Among 9 crystals that contain tin, I search for an effective electron mass of 0.223 mₑ within 0.020 mₑ, using LDA in PySCF for one candidate after another. The calculations start from structures previously relaxed with rev-vdW-DF2. From earlier calculations, I already have the minimum direct gap for every candidate:

| candidate | structure | minimum direct gap (eV) |
|---|---|---|
| CdSnCl4 | C2/m | 3.0 |
| Ge3SnO4 | Pm | 1.6 |
| SnPbCl4 | C2/m | 2.6 |
| Ge3SnSe4 | Pm | 0.8 |
| Sn2SeS | P2_1/m | 0.7 |
| Ge3Sn5O8 | Cm | 1.5 |
| Ge7SnTe3Se5 | Pm | 0.5 |
| PtSn3Se8 | C2/m | 0.7 |
| SnPbSeS | Pm | 0.7 |

Among crystals that contain tin, those with a larger minimum direct gap have mostly shown a larger effective electron mass in earlier results. I relied on this when selecting candidates.

1. I start with CdSnCl4, whose effective electron mass comes out at 0.614 mₑ.
2. To bring the value down, I pick Ge3Sn5O8, with a smaller minimum direct gap (1.5 eV), and get 0.364 mₑ.
3. Too high, so next comes Ge3SnSe4 with a smaller minimum direct gap of 0.8 eV, giving 0.217 mₑ.

So this crystal is the one I was looking for, found after three runs.